### Determination of the biaxial strain in the (0001) plane at which Ti4C3N (R-3m) attains a target density

Calculations with PBEsol in SIESTA were used to find the biaxial strain in the (0001) plane that brings the density of Ti4C3N (R-3m) to 5.175 g/cm³ within 0.008 g/cm³. Calculations are available only at -0.75, 0, +0.75 and +1.5 %.

The initial calculation at 0 % yields 5.116 g/cm³. The result is too low. The side of the next step is fixed by the fact that stretching a crystal usually lowers its density, and the run at −0.75 % gave 5.173 g/cm³. The result agrees with the target of 5.175 g/cm³ within the tolerance, so no further runs were made.